The density of Zn2TeS (P3m1) as a function of biaxial strain in the (11-20) plane

The question is this. At which biaxial strain in the (11-20) plane does the density of Zn2TeS (P3m1) reach 5.073 g/cm³, within 0.008 g/cm³? We answer it with calculations using Stillinger-Weber in LAMMPS. The choice is restricted. Runs are possible at -2.25, -1.5, -0.75 and 0 %, and not at values in between.

Our first run is at -2.25 %. It yields 5.089 g/cm³.

Here the result is too high. Since stretching a crystal usually lowers its density, we can tell where to look rather than guess. The next run uses -1.5 %, and it yields 5.049 g/cm³. No available setting meets the target. Between the neighbours -2.25 % and -1.5 % the result crosses 5.073 g/cm³, but both miss it by more than the tolerance. The nearer one is -2.25 %, which gives 5.089 g/cm³. Drawing a straight line between them, we would expect the target at about -1.95 %.